In search of the right pressure: the lattice parameter a of ZnSnO2 (Pm)

For ZnSnO2 (Pm), I searched for the pressure that sets its lattice parameter a to 4.6954 Å, within 0.0200 Å, using r2SCAN in VASP. The settings available to me were limited to 0, 4, 8 and 16 GPa.

I started at 0 GPa and got 4.8310 Å.

So far the value was too high. It is well established that pressure usually shortens the lattice parameters, so the next setting to try was 8 GPa, and it gave 4.6171 Å.

By a straight line through the last two points, the target should lie around 5.1 GPa. At 4 GPa, the nearest setting, the result is 4.6911 Å.

Since this is within the tolerance, there was no need for another run.

I have gathered all of these runs in the table that follows, listed in the order I ran them.

| pressure (GPa) | a (Å) |
|---|---|
| 0 | 4.8310 |
| 8 | 4.6171 |
| 4 | 4.6911 |